### A search over the biaxial strain in the (0001) plane for a target band gap of GaAs (wurtzite)

I ask at which biaxial strain in the (0001) plane the band gap of GaAs (wurtzite) reaches 1.130 eV, within 0.020 eV, and answer this with HSE06 calculations in VASP 6.6.1. All structures were relaxed with PBE prior to the calculations reported here. Only the settings -3, -1.5, 0 and +1.5 % could be computed, so the answer has to be chosen from among them.

At 0 %, the first calculation yields 1.025 eV. The value so far falls short of the target. To find the right direction, I make a second run at −1.5 % and find 1.133 eV.

This is close enough to 1.130 eV to meet the tolerance, and I stopped there. I estimate by interpolation between the runs that 1.130 eV exactly is reached at about −1.46 %.